The task is to bring the band gap of WMoO6 (Cmm2) to 1.382 eV, within 0.020 eV, by changing the strain along [100] under uniaxial stress. Each run is a PBE calculation in GPAW. The available settings are -1, 0, +1 and +2 %. Runs at any other setting are not possible.

We start at 0 %. The result is 1.127 eV.

The value is too low. We do not yet know the direction, so a second run is made at +2 %. The result is 1.378 eV. The result lies within the tolerance of the target value. We stop.